To find out which biaxial strain in the (010) plane brought the mean nearest-neighbour distance of Nb2Al3CuRu4 (Amm2) to 2.589 Å (within 0.002 Å), I did a series of calculations in SIESTA with LDA. The calculations could only be run at -1.6, -0.8, 0, +0.8 and +1.6 %.

The starting point was 0 %, and the run there gave 2.568 Å. The result so far was too low, and stretching a crystal usually moves its atoms apart. That pointed to +0.8 % as the next setting, which gave 2.579 Å. A linear estimate from the previous two points gave about +1.53 %. I ran the nearest available setting, +1.6 %, which gave 2.590 Å. With that run inside the tolerance, the search was complete after three runs.